The task: find, among 13 crystals that contain nitrogen, a crystal whose band gap is 1.5 eV, within 0.1 eV. Each candidate gets its own AM05 calculation in VASP. All structures here are relaxed beforehand with r2SCAN. For each candidate, the table gives the known mean atomic mass.

| candidate | structure | mean atomic mass (u) |
|---|---|---|
| Nb4CN3 | Cmmm | 53.21 |
| SnH5CI3N2 | Amm2 | 45.37 |
| Ge2N2O | Cmc2_1 | 37.85 |
| WMo3N4 | P6_3mc | 65.96 |
| ZrTiN2O | I4mm | 36.62 |
| Al2Ga2AsPN2 | P2 | 40.91 |
| TaNbN2 | P3m1 | 75.47 |
| Al5AsP3N | Imm2 | 31.68 |
| Zr2N2O | I4/mmm | 45.29 |
| B6PN5 | Cm | 13.82 |
| TiGeN2O | Cc | 32.90 |
| Cr2AlN | P6_3/mmc | 36.25 |
| SiCN2 | Pmn2_1 | 17.03 |

For crystals that contain nitrogen, earlier results link a higher mean atomic mass to a smaller band gap in most cases. We let this steer the search.

The first candidate is WMo3N4. It gives 0.0 eV. The result falls short, so we pick Al2Ga2AsPN2, whose mean atomic mass is lower at 40.91 u. We obtain 0.0 eV. That is too low, so we turn to a crystal with a lower mean atomic mass: SiCN2, with 17.03 u. It gives 1.5 eV. The result lies within the tolerance of the target, which makes this the crystal we seek.